**Strain along [010] under uniaxial stress and the uniaxial stress of WMoC2 (Pmm2)**

We seek the strain along [010] under uniaxial stress at which WMoC2 (Pmm2) has a uniaxial stress of 5.0 GPa, within 0.9 GPa. The answer comes from PBEsol calculations in Quantum ESPRESSO 7.5. Only the settings -1.6, -0.8, +0.8 and +1.6 % are available for runs.

At -0.8 %, the first run yields -5.0 GPa. The current result is too low. Because more stretching needs more tensile stress, the search turned to +0.8 %, which gave 4.6 GPa. This meets the target of 5.0 GPa within the tolerance. The search ends after two runs.